The aim of this series is to determine at which biaxial strain in the (10-10) plane the band gap of GaInO3 (R32) reaches 1.296 eV, within 0.005 eV. Calculations with PBEsol+D3(BJ) in GPAW are used to answer this. Before the present calculations, PBE had been used to relax the crystal structures. Calculations can be carried out only at the following settings: -2.25, -1.5, -0.75 and 0 %.

The initial run was made at −0.75 % and produced 1.260 eV. As the value is too low and the direction of the dependence is not yet known, a second run followed at −1.5 %, with the result 1.296 eV. The search is therefore complete, having required two runs in total.